Searching crystals that contain barium for a given formation energy

Out of 14 crystals that contain barium, which one has a formation energy of −3.07 eV/atom, to within 0.10 eV/atom? I calculated the candidates one by one with PBE in VASP 6.6.1. The table below lists the mean atomic mass of each candidate, which is known in advance.

| candidate | mean atomic mass (u) |
|---|---|
| Ba2CoNiO5 (P4/mmm) | 52.48 |
| BaCa2Sn3O9 (P4/mmm) | 47.84 |
| BaMoO3 (cubic perovskite) | 56.26 |
| Ba3MnAg10 (Immm) | 110.40 |
| Ba2CaPbO (P4/mmm) | 107.59 |
| BaZrIr6Si4 (P6/mmm) | 124.52 |
| Ba2TiMnO6 (P4/mmm) | 47.35 |
| Ba6MgSc (P-6m2) | 111.66 |
| BaSc2TiO6 (R32) | 37.11 |
| BaTiSb2 (I4/mmm) | 107.18 |
| BaNi2AsP (Cmme) | 72.12 |
| Ba2MgIrO6 (Fm-3m) | 58.72 |
| BaPtSi (P2_13) | 120.17 |
| BaSeO4 (F-43m) | 46.72 |

For crystals that contain barium, earlier results show that those with a higher mean atomic mass mostly have a higher formation energy. That helps decide which candidate to try next.

First up is BaZrIr6Si4, and its formation energy is −0.63 eV/atom. The value is above the target. A crystal with a lower mean atomic mass is needed, so I took BaSeO4 (mean atomic mass of 46.72 u), and it gives −1.50 eV/atom. Too high, so the next choice is BaSc2TiO6, whose mean atomic mass is lower at 37.11 u. The result is −3.04 eV/atom. With this result the crystal counts as a match for −3.07 eV/atom, and no further candidates need to be checked.